### Choice of biaxial strain in the (0001) plane to reach a specified maximum zone-centre phonon frequency without LO shift for ZnHgSeS (R3m)

The question addressed here is which biaxial strain in the (0001) plane gives ZnHgSeS (R3m) a maximum zone-centre phonon frequency without LO shift of 272.9 cm⁻¹, to within 0.9 cm⁻¹. Runs are carried out with PET-MAD-S 1.6+D3(BJ) in UPET. Only the settings -3, -1.5, 0, +1.5 and +3 % are available for these runs.

The first run, at −1.5 %, gives 280.4 cm⁻¹. This is above the target, and a single run does not show which way to move, so a second run is made at +1.5 %. It gives 270.6 cm⁻¹. The target therefore lies between the results at −1.5 % and +1.5 %, so the next run is at 0 %, between the two. It gives 275.0 cm⁻¹. The search ends without a match. Settings 0 % and +1.5 % are neighbours, and their results bracket the target of 272.9 cm⁻¹, yet both fall outside the tolerance. Of the two, 0 % comes closest, with 275.0 cm⁻¹, and linear interpolation puts the target at roughly +0.7 %.